Finding the pressure that gives La (bcc) a desired density of states near the Fermi level

We next determine the pressure that gives La (bcc) a density of states near the Fermi level of 2.68 states/eV per atom, within 0.01 states/eV per atom, through a series of PBE calculations in CP2K 2026.2. Runs are available at 0, 1, 2 and 4 GPa and at no other settings.

At 2 GPa, the starting point, the result is 2.65 states/eV per atom. This is too low, and a single run does not tell us which way to go, so we made a second run at 0 GPa. It gives 2.75 states/eV per atom. The linear estimate based on the last two runs is about 1.4 GPa. Running at 1 GPa, the nearest setting on offer, gives 2.70 states/eV per atom. None of the settings gives a result within the tolerance. The target, 2.68 states/eV per atom, falls between the results for 1 GPa and 2 GPa, which sit next to each other in the list. Of these, 1 GPa comes closer, with 2.70 states/eV per atom, while a straight-line estimate between the two gives about 1.4 GPa.

All of the runs described above are summarised in the following table, in chronological order.

```json
[
  {"pressure (GPa)": 2, "DOS within 0.2 eV of the Fermi level (states/eV per atom)": 2.65},
  {"pressure (GPa)": 0, "DOS within 0.2 eV of the Fermi level (states/eV per atom)": 2.75},
  {"pressure (GPa)": 1, "DOS within 0.2 eV of the Fermi level (states/eV per atom)": 2.70}
]
```